Here we look for a crystal among 13 crystals that contain indium with a formation energy of -1.32 eV/atom, within 0.07 eV/atom, calculating the formation energy with PBEsol in Quantum ESPRESSO candidate by candidate.

Each candidate's mean atomic mass is already available, as listed here.

| candidate | mean atomic mass (u) |
|---|---|
| Y3Sc3InN7 (R3m) | 44 |
| In4AsP2N (R3m) | 76 |
| Al2InP3 (P3m1) | 44 |
| AlGa3In4N8 (P3m1) | 50 |
| GaIn3As2N2 (P3m1) | 74 |
| Y2In3N5 (R-3m) | 59 |
| In4As2PN (I-4) | 82 |
| TaInSeS (Pmm2) | 102 |
| AlIn3Cu4O8 (P2/m) | 47 |
| In5TlBi6 (P-4m2) | 169 |
| Sc2GaInO6 (R-3) | 37 |
| Ga2In3Sb4As (R3m) | 105 |
| In2Ag2Bi (Cm) | 131 |

As a guide, earlier results show that crystals that contain indium with a higher mean atomic mass mostly have a higher formation energy.

The search starts with Ga2In3Sb4As, which gives -0.10 eV/atom.

That is above the target. Next comes AlIn3Cu4O8, with a lower mean atomic mass of 47 u, and it gives -1.37 eV/atom.

That matches -1.32 eV/atom within the tolerance, so this crystal is the one sought, found after two runs.